### Al3GaO6 (Cm): biaxial strain in the (010) plane required for a given minimum direct gap

Question: at which biaxial strain in the (010) plane does the minimum direct gap of Al3GaO6 (Cm) reach 4.31 eV, within 0.01 eV? Answered by calculations with PBEsol in the unnamed code. Restriction: the setting is limited to -4.5, -3, -1.5 and 0 %.

First run, at 0 %: 4.07 eV. The starting setting was at one end of the range, and it fell short. Hence only settings on the opposite side are left, and −3 % is tried next, giving 4.31 eV. The result lies within the tolerance around the target 4.31 eV. The search stops after two runs.